# Determination of the biaxial strain in the (0001) plane at which KNbO3 (R3m) attains a target electronic permittivity

It was to be determined at which biaxial strain in the (0001) plane the electronic permittivity of KNbO3 (R3m) comes to 5.643 within 0.020. Calculations were performed with VASP at the PBEsol level. For this search, computations are limited to the settings -2, -1, 0, +1 and +2 %.

A first calculation was made at 0 %, yielding 5.549.

With the value below the target and only one run available, a second point was required. At −2 %, 5.701 was obtained.

The last two results, joined by a straight line, place the target at about −1.2 %. At −1 %, the nearest setting available, 5.633 was obtained.

This lies within the tolerance, and the search is ended.

A record of the runs, in the order in which they were made, is given below.

```
strain (%),electronic relative permittivity
0,5.549
-2,5.701
-1,5.633
```